We search for the biaxial strain in the (0001) plane that gives ScGaBi2O6 (R-3) a minimum direct gap of 2.569 eV within 0.008 eV. The minimum direct gap is calculated with PBEsol in FLEUR MaX-R8.1. Only the settings -3, -2, -1 and 0 % are available for calculation.

The search starts at 0 %, which gives 2.725 eV. At the starting setting, which lies at one end of the range, the value came out too high. All remaining candidates lie on one side of this setting. Of these, -1 % was run next. Its result is 2.671 eV. A linear estimate from the last two runs places the target near -2.9 %. The run at -3 %, the nearest available setting, gives 2.567 eV. This is within the tolerance. The search is complete.